The question addressed here was at which share of Ga replaced by Al the volume per atom of Ga5Sb4As (Cm) would equal 27.864 Å³ to within 0.030 Å³. It was answered with PBEsol calculations in VASP 6.6.1. The grid of settings comprised 0, 20, 60, 80 and 100 % only.

A first calculation was made at 60 % and gave 27.727 Å³. The result fell short of the target. With only one point available, the direction of change was unknown, and a further run at 20 % gave 27.467 Å³. From the last two points, a linear estimate put the target at roughly 81 %. The closest setting, 80 %, was used next and gave 27.880 Å³. This was within the tolerance, and the search ended.

The table below lists the complete set of runs, ordered as they were carried out.

| share replaced (%) | volume per atom (Å³) |
|---|---|
| 60 | 27.727 |
| 20 | 27.467 |
| 80 | 27.880 |